A hunt through crystals that contain silicon for a target minimum direct gap

Which of 12 crystals that contain silicon has a minimum direct gap of 0.9 eV, within 0.1 eV? To find out, we calculate the minimum direct gap with r2SCAN in VASP, one candidate at a time. Earlier calculations already give the mean nearest-neighbour distance of each candidate, as listed below.

```
candidate                  mean nearest-neighbour distance (Å)
Si7SnC8 (Cm)                                            1.8922
SiSn3O8 (P2/m)                                          1.9392
Si5Ge6Pb (Cm)                                           2.4170
ZrSi2GeO8 (C2/m)                                        1.8239
Si7Ge (P-4m2)                                           2.3619
Rb3SiH7 (P4/mbm)                                        2.0640
SnSiO3 (cubic perovskite)                               1.9911
AlSiCN (P3m1)                                           1.8462
Si2GeSnO8 (C2/m)                                        1.8192
Si9Pb (I-4)                                             2.3827
SiGe2 (Pm)                                              2.3998
Si2BP (I-42d)                                           2.0835
```

Among crystals that contain silicon, a larger mean nearest-neighbour distance has mostly gone together with a smaller minimum direct gap in earlier results. That helps decide which candidate to try.

Our first calculation, for ZrSi2GeO8, gives 3.6 eV.

That is too high, so the next pick has a larger mean nearest-neighbour distance: Si7Ge, at 2.3619 Å. It gives 0.9 eV.

With this result, the search is over: this is the crystal we wanted, found after two runs.